Screening films that contain tantalum by density of states near the Fermi level

This search asks which of 12 films that contain tantalum has a density of states near the Fermi level of 0.55 states/eV per atom to within 0.02 states/eV per atom. Candidates are calculated one by one with r2SCAN, using the unnamed code. The table below lists the mean nearest-neighbour distance of each candidate, taken from earlier calculations.

| candidate | crystal structure | film | mean nearest-neighbour distance (Å) |
|---|---|---|---|
| YTaC2(10-10) | R-3m | 5.6 Å | 2.0983 |
| TaMo3N4(10-10) | P-3m1 | 7.4 Å | 2.1225 |
| Ta3CN2(010) | Cm | 7.4 Å | 2.1256 |
| Ti2Ta3NbSi6(100) | – | 10 Å, Nb at the surface | 2.5717 |
| Ta6CN5(010) | Amm2 | 13.7 Å | 2.0417 |
| TaC(110) | zinc blende | 5.1 Å | 2.0293 |
| ZrTa2C3(10-10) | P-3m1 | 5.5 Å | 2.0304 |
| TaNb3S8(100) | Cmmm | 8.5 Å | 2.3622 |
| Ta2VC3(010) | Immm | 6.5 Å | 2.1056 |
| Ta2AlC(10-10) | P6_3/mmc | 13.3 Å | 2.3110 |
| TaCo3(111) | Cu3Au type | 4.1 Å | 2.4198 |
| TaAlGe(0001) | – | 9 Å, Al at the surface | 2.6357 |

For films that contain tantalum, earlier results suggest that the mean nearest-neighbour distance and the density of states near the Fermi level tend to rise together. That helps in choosing which candidate to try. The search begins with TaCo3(111). Its calculated density of states near the Fermi level is 1.61 states/eV per atom. This is too high, so we go to a crystal with a smaller mean nearest-neighbour distance: TaC(110), whose mean nearest-neighbour distance is 2.0293 Å. It gives 0.25 states/eV per atom. A linear estimate from the last two results places the target near a mean nearest-neighbour distance of 2.1154 Å. The closest remaining candidate is TaMo3N4(10-10), with 2.1225 Å. It gives 0.54 states/eV per atom. This crystal is the one we were looking for.